Question: at which share of Zn replaced by Cd does the volume per atom of MgZn2O3 (Cm) reach 13.9 Å³, within 0.1 Å³? The answer is obtained from PBEsol calculations in VASP 6.6.1. Calculations are available only at 0, 25, 50, 75 and 100 %.

At 0 %, the calculation yields 11.9 Å³. Run 1 was placed at a boundary setting and returned a value below the target. All remaining candidates lie on one side of it. The next run, at 25 %, returned 12.5 Å³. A straight line through the last two runs reaches the target at about 83 %. The nearest available setting is 75 %, which gives 13.9 Å³. This meets the target within the tolerance. No further runs were made.